The task is to find, among 10 crystals of space group Cm, one with a refractive index of 1.91, within 0.05. Candidates are calculated one by one with PBEsol in the unnamed plane-wave code.

We start from earlier calculations of the band gap. The table gives it for every candidate.

```
candidate    band gap (eV)
BaSr3CaO5              2.5
NaYSeS                 1.9
AlGa3Te2S4             2.0
Al4AsP3                1.3
AlGa3AsP3              1.4
B4AsP3                 0.9
NaLi2TaSe3S            2.7
Ga4AsP3                1.3
MgCdTe2                1.5
ScAlO3                 3.2
```

Earlier work on crystals of space group Cm links band gap to refractive index. A larger band gap mostly comes with a lower refractive index. The choice of candidates follows this.

NaYSeS is calculated first and gives 2.41. Too high. Next comes NaLi2TaSe3S, whose band gap is larger at 2.7 eV. Its result is 1.74. The last two results, joined by a straight line, suggest a band gap of about 2.5 eV. Next is BaSr3CaO5, whose band gap of 2.5 eV comes nearest. It gives 2.00. The range from 2.5 eV to 2.7 eV is where the wanted band gap should lie. That range follows from the results so far and the rule that guided the search. It contains no untried candidate. The closest result was 2.00, for BaSr3CaO5. The search ends here without a match.